We search for the biaxial strain in the (110) plane that brings the minimum direct gap of RbZnF3 (cubic perovskite) to 4.82 eV within 0.02 eV, using PBEsol in VASP 6.6.1. We can run calculations only at -1, 0, +1 and +2 %.

Starting at +1 %, the result is 4.97 eV. With the value too high and only one run done, we test 0 % to find the direction. It returns 5.10 eV. The linear estimate from the last two runs puts the target near +2.2 %. We run the closest setting, +2 %, and get 4.83 eV. The result lies within the tolerance, which ends the search after three runs.

All runs described so far appear in the table below in the order they were made.

| strain (%) | minimum direct gap (eV) |
|---|---|
| 1 | 4.97 |
| 0 | 5.10 |
| 2 | 4.83 |